The search covers 12 films that contain selenium for an ionisation energy of 6.48 eV ± 0.06 eV. Each candidate is calculated separately with HSE06@PBE in GPAW 26.7.0. All structures had been relaxed with PBEsol before these calculations.

The band gap of each candidate is known from earlier calculations and is listed below.

| candidate | crystal structure | film | band gap (eV) |
|---|---|---|---|
| Na3PSeS3(001) | – | 14 Å, Se at the surface | 3.2 |
| MgCdSe2(11-20) | P3m1 | 8.5 Å | 2.9 |
| BiSbSe3(010) | Cc | 11.2 Å | 1.5 |
| Zn3Se2S(100) | Cmc2_1 | 17.6 Å | 3.0 |
| Rb2Se(111) | antifluorite | 4.6 Å | 2.4 |
| MgCd2Se3(100) | I-4m2 | 10.7 Å | 2.5 |
| GeSnTeSe(11-20) | R3m | 4.2 Å | 1.2 |
| Zn5Si5Se2C5S3(11-20) | – | 8 Å, Se at the surface | 1.7 |
| Mg5Zn5Se6O4(11-20) | – | 10 Å, O at the surface | 2.8 |
| Bi2Se3(100) | Pnma | 17.5 Å | 1.5 |
| Zn5Te2Se3(100) | Imm2 | 6.2 Å | 2.6 |
| RuSe2(001) | Pa-3 | 5.9 Å | 1.2 |

Earlier results for films that contain selenium show that those with a larger band gap mostly have a higher ionisation energy. This guides the choice of the next candidate.

Candidate one, Mg5Zn5Se6O4(11-20), yields 6.11 eV.

Na3PSeS3(001) follows, chosen for its larger band gap of 3.2 eV. Result: 6.44 eV.

The result lies within the tolerance, so the search stops at this crystal.